## A worked search: Young's modulus across crystals of four elements

Among 13 crystals of four elements, we look for a Young's modulus of 65 GPa. Anything within 10 GPa will do. The Young's modulus comes from MACE-MPA-0 calculations in MACE, done for one candidate after another. We already know the mean nearest-neighbour distance of every candidate from earlier calculations. Here they are.

| candidate | structure | mean nearest-neighbour distance (Å) |
|---|---|---|
| Al3Ga4InO12 | R3 | 1.92 |
| ScNb2InO8 | P2 | 1.97 |
| GaIn5As5P | Cm | 2.59 |
| SiGeSn2O8 | Cmm2 | 1.89 |
| ZrHf5C3N3 | Cm | 2.28 |
| Sc2AlIn2N5 | C2/m | 2.19 |
| YSc2Al2N5 | R3m | 2.18 |
| ZrTaPb2O6 | P4/mmm | 2.22 |
| CaRhSO2 | P4/mmm | 2.24 |
| AlGa7Sb2P6 | Pm | 2.42 |
| SrSn2PbO6 | Pmm2 | 2.17 |
| In3B2Sb4P | R3m | 2.44 |
| In8As4P3N | R3m | 2.50 |

We can use a trend seen in crystals of four elements. Those with a larger mean nearest-neighbour distance mostly have a lower Young's modulus. We begin with Sc2AlIn2N5. Its calculated Young's modulus is 271 GPa. Too high, so the next pick has a larger mean nearest-neighbour distance. That is GaIn5As5P, at 2.59 Å, and it comes out at 63 GPa. That is our crystal. In total we made two runs.